# Crystals that contain tantalum screened for a target Fermi velocity

We search 8 crystals that contain tantalum for one whose Fermi velocity equals 4.0 ×10⁵ m/s within 0.1 ×10⁵ m/s. Each candidate requires a calculation with AM05, carried out in Elk. The geometries entering these calculations come from an earlier relaxation with PBE.

The table below lists the candidates together with their mean atomic mass, which is already known.

| candidate | structure | mean atomic mass (u) |
|---|---|---|
| TaGe | zinc blende | 126.79 |
| TaP | WC type | 105.96 |
| TaV | Cmmm | 115.95 |
| TaWN2 | Pmm2 | 98.20 |
| TaV | R-3m | 115.95 |
| TaV | P2_1/m | 115.95 |
| Ta2Cu | P4/mmm | 141.82 |
| TiTaC2 | P4/mmm | 63.21 |

The choice is guided by earlier results for crystals that contain tantalum, which show that those with a higher mean atomic mass mostly have a lower Fermi velocity.

The search opens with TaV (R-3m). Its Fermi velocity is 3.6 ×10⁵ m/s.

Since the value lies below the target, TaP follows, with its lower mean atomic mass of 105.96 u. It yields 4.1 ×10⁵ m/s.

This crystal is therefore the one that was sought, and the search ends here.